## Which share of Fe replaced by Co gives FeNiB (Fmmm) the wanted density

The question is at which share of Fe replaced by Co the density of FeNiB (Fmmm) reaches 8.128 g/cm³, within 0.020 g/cm³. I answered it with PET-OMat-S calculations in UPET. Settings other than 0, 25, 50, 75 and 100 % cannot be run.

The first setting is 100 %. The result is 8.222 g/cm³. With the first run at the limit of the range giving a value that was too high, every remaining setting lies on one side of it. Next in line was 75 %, which gave 8.125 g/cm³. The result is within the tolerance. The search is finished after two runs. Interpolated between the runs, the value 8.128 g/cm³ falls at about 75.8 %.